Setting the density of AlBAsN (Pmm2) through the pressure

Here is the question. At which pressure does the density of AlBAsN (Pmm2) reach 4.57 g/cm³, within 0.02 g/cm³? We answer it with PBEsol calculations in VASP. The catch is that runs exist for 0, 4, 8 and 12 GPa and for nothing in between.

At 0 GPa, the first run gives 4.32 g/cm³. Right now we are too low. From physics, pressure raises the density. So the next run should use 4 GPa. That run gives 4.45 g/cm³.

A linear estimate from the last two points puts the target near 7.7 GPa. We run at 8 GPa, the closest available setting. That gives 4.56 g/cm³. This meets the target 4.57 g/cm³ within the tolerance. No more runs are needed.